The question here is what pressure brings the density of Co (hcp) to 9.17 g/cm³, within 0.03 g/cm³. Runs with PET-OMat-S in UPET 0.3.1 are used to find it. The data set contains runs for 0, 2.5, 5, 7.5 and 10 GPa, and for no other settings.

A first run is made at 2.5 GPa. It gives 9.24 g/cm³.

We know that pressure raises the density. With the value so far too high, the next run is placed at 0 GPa. It gives 9.07 g/cm³.

The results for 0 GPa and 2.5 GPa bracket the target of 9.17 g/cm³. These are neighbouring settings, and neither gives a result inside the tolerance. The best available is 2.5 GPa, which gives 9.24 g/cm³. Drawing a straight line between the two results, the target would be reached at about 1.5 GPa.